### Search over biaxial strain in the (001) plane for a chosen Fermi velocity of NbSF2 (P4/mmm)

Runs with PBE in GPAW are used to find the biaxial strain in the (001) plane at which NbSF2 (P4/mmm) reaches a Fermi velocity of 5.486 ×10⁵ m/s. A deviation of up to 0.040 ×10⁵ m/s is accepted. The crystal structures had been relaxed with PBEsol before these calculations. Calculations are available only at -4.5, -3, -1.5 and 0 %.

The starting point is 0 %. There the value is 4.958 ×10⁵ m/s. The first run used an extreme setting. Its value was too low. Only settings on one side remain. The next run uses −1.5 %. It gives 5.229 ×10⁵ m/s.

The last two runs define a straight line. It meets the target at about −2.9 %. The next run is at −3 %, the nearest available setting, and gives 5.500 ×10⁵ m/s. The target of 5.486 ×10⁵ m/s is reached within the tolerance. The search ends after three runs.